The aim is to find the pressure that brings the mean nearest-neighbour distance of Ni (I4/mmm) to 2.3878 Å within 0.0010 Å. We calculate this with AM05 in VASP. We compute this quantity only at 0, 2, 4 and 8 GPa.

The search begins at 4 GPa, which yields 2.3809 Å. So far the value is too low. The known trend that pressure usually brings the atoms closer together points toward 0 GPa, and the run there produces 2.3950 Å. Drawing a straight line through the two latest results places the target at about 2.0 GPa. At the nearest setting, 2 GPa, we find 2.3878 Å. This run satisfies the tolerance and completes the search.